## NbC (rock salt) and the pressure needed for a target Debye temperature

At which pressure does the Debye temperature of NbC (rock salt) reach 613.59 K, within 1.00 K? Calculations with PET-OMAD-S in UPET answer this. Each candidate setting must come from this list: 0, 2.5, 5 and 7.5 GPa.

At 7.5 GPa, the calculation returns 643.72 K. The search starts at an extreme setting, and the value there is too high. That leaves only one direction to go. Setting 2.5 GPa comes next and yields 622.55 K. Fitting a straight line to the last two runs, we expect the target at about 0.4 GPa. The run at 0 GPa, the nearest setting, returns 613.87 K. This result lies close enough to the target of 613.59 K, and the search ends after three runs.